## Screening crystals that contain niobium by volume per atom

Calculations with the unnamed plane-wave code, using PBEsol, are performed candidate by candidate in order to find which of 11 crystals that contain niobium has a volume per atom of 10.453 Å³, within 0.200 Å³. For each candidate, the mean atomic mass is available beforehand, as shown below.

| candidate | structure | mean atomic mass (u) |
|---|---|---|
| Ta8Nb2C5 | C2/m | 113 |
| TiNbC2 | P4/nmm | 41 |
| ZrNbMo2 | Heusler | 94 |
| NbMo3As4 | Pm | 85 |
| NbNiSi | half-Heusler | 60 |
| TiNbMo2Si8 | Pm | 46 |
| BaSrNbAlO6 | I4/mmm | 44 |
| HfNbSi2 | P4/mmm | 82 |
| NbAlCuAg | P4mm | 73 |
| Zr2Hf2TaNbN6 | Amm2 | 75 |
| NbMo | P2_1/m | 94 |

The choice is guided by earlier results for crystals that contain niobium, in which the volume per atom is mostly larger where the mean atomic mass is higher.

1. First in line is NbAlCuAg, with a calculated volume per atom of 14.959 Å³.
2. The next candidate, TiNbC2, has a lower mean atomic mass, namely 41 u, since the last result was too high. Its value is 10.507 Å³.

This crystal therefore meets the requirement, and the search is complete.